**Which strain along [0001] under uniaxial stress gives AlGaIn2O6 (P-6m2) the wanted mean nearest-neighbour distance**

Runs with SevenNet-l3i5 in SevenNet determine at which strain along [0001] under uniaxial stress the mean nearest-neighbour distance of AlGaIn2O6 (P-6m2) equals 1.9887 Å, within 0.0007 Å. For this question, the workflow performs runs at 0, +0.8, +1.6 and +2.4 % and at no intermediate setting.

A first run at 0 % returns 1.9839 Å. Because stretching a crystal usually moves its atoms apart, a result that is too low points to +0.8 % as the next setting. That run gives 1.9888 Å. That is within the tolerance, which ends the search after two runs.